I want the biaxial strain in the (0001) plane at which ZnS (wurtzite) has a mean nearest-neighbour distance of 2.310 Å, to within 0.001 Å. To find it, I run PET-OMAD-S calculations in UPET 0.3.1. The settings available to me are -0.75, 0, +0.75 and +1.5 %, and nothing in between.

At 0 % I obtain 2.319 Å. The result is too high. I know that stretching a crystal usually moves its atoms apart, so the next setting is -0.75 %. It gives 2.310 Å. This satisfies the tolerance, so no further run is needed.